# Adjusting biaxial strain in the (001) plane to reach a target strain normal to the plane in ZnHgSeS (Pmm2)

Calculations at the PBEsol level in VASP 6.6.1 are used here to find at which biaxial strain in the (001) plane the strain normal to the plane of ZnHgSeS (Pmm2) equals -4.06 %, within 0.40 %. For now, the runs are limited to the settings -3, -1.5, +1.5 and +3 %.

The first run, at +1.5 %, gives -2.08 %. Our value at this stage is too high, and a crystal that is stretched in a plane usually gets thinner across it. The next setting is therefore +3 %, with a result of -4.17 %. Being within the tolerance, this result concludes the search. For exactly -4.06 %, the interpolated setting is about +2.92 %.